Our question: which of 10 crystals that contain zirconium has a band gap of 3.424 eV, within 0.100 eV? We calculate the band gap for one candidate at a time, with revTPSS in VASP 6.6.1. The structures used here were not relaxed with the same method. They had been relaxed with PBEsol first.

Each candidate's mean atomic mass is known in advance. The table gives it:

\begin{tabular}{lrr}
\hline
candidate & structure & mean atomic mass (u) \\
\hline
ZrTaSiGe & Pmm2 & 93 \\
ZrO2 & fluorite & 41 \\
Ba2ZrHfO6 & P4/mmm & 64 \\
ZrWN2 & P-6m2 & 76 \\
Zr2Si3C5 & R3m & 33 \\
ZrHfTi2Si4 & Pm & 60 \\
BaSrZrSnO6 & F-43m & 53 \\
Zr3Ti2Ge3 & P6\_3/mcm & 73 \\
ZrHf2C3 & P-3m1 & 81 \\
Ba4ZrTiSn2O12 & I4/mmm & 56 \\
\hline
\end{tabular}

Among crystals that contain zirconium, a higher mean atomic mass mostly goes with a smaller band gap. This guides our choice.

We begin with ZrWN2. Its calculated band gap is 0.000 eV. To bring the value up, the next candidate has a lower mean atomic mass: ZrO2 (41 u). The result is 3.475 eV. The search ends here. ZrO2 comes out at 3.475 eV, which meets the target of 3.424 eV.